At which share of Ga replaced by In does the band gap of GaP (zinc blende) reach 0.97 eV, within 0.05 eV? We answer this with PBEsol calculations in SIESTA. Only 0, 25, 50, 75 and 100 % are available as settings for the runs.

At 75 %, the first calculation yields 0.81 eV.

Since the value is too low and one point gives no direction, we add a run at 50 %, which yields 0.94 eV. That is close enough to the target of 0.97 eV, and the search ends.